Among 8 crystals of space group P3m1, one with an effective electron mass of 0.47 mₑ is sought. The tolerance is 0.01 mₑ. Candidates are calculated one after another with TPSS in Quantum ESPRESSO 7.5. The crystal structures had been relaxed with r2SCAN before these calculations.

The following table gives the minimum direct gap of each candidate. The values come from earlier calculations.

```
candidate,minimum direct gap (eV)
NaAgBr2,1.91
NaAgF2,1.09
Al2BP3,1.20
Al3P2N,0.36
B2PN,1.22
NaAgCl2,2.19
SiC,3.22
ZnCd2HgS4,0.81
```

Among crystals of space group P3m1, a larger minimum direct gap mostly goes with a larger effective electron mass. The search uses this to pick candidates. The first candidate is Al2BP3. Its effective electron mass comes out as 0.36 mₑ. The target is higher than this. A larger minimum direct gap is needed. NaAgBr2, with 1.91 eV, yields 0.29 mₑ. The result for NaAgBr2 moved away from the target, against the rule of thumb. So the minimum direct gap is not all that counts. The search goes on. To bring the result up, the search picks a crystal with a larger minimum direct gap: SiC (3.22 eV). It gives 0.47 mₑ. This value is close enough to the target. No further crystal is checked.